### Adjusting strain along [0001] under uniaxial stress to set the mean nearest-neighbour distance of AlGa2P3 (P3m1)

For AlGa2P3 (P3m1), the strain along [0001] under uniaxial stress giving a mean nearest-neighbour distance of 2.3385 Å, within 0.0020 Å, was sought. The runs used LDA in GPAW. Runs were available for -2, -1, 0, +1 and +2 %, and only for these.

The search began at −1 %, which gave 2.3423 Å.

The result up to this point was too high, and stretching a crystal usually moves its atoms apart. The search accordingly moved to −2 %, where the value was 2.3318 Å.

For the target of 2.3385 Å, the search stopped at the neighbouring settings −2 % and −1 %, whose results lay on opposite sides of it and outside the tolerance. Of these, −1 % came closer, with 2.3423 Å. A straight-line estimate between the two gave about −1.4 %.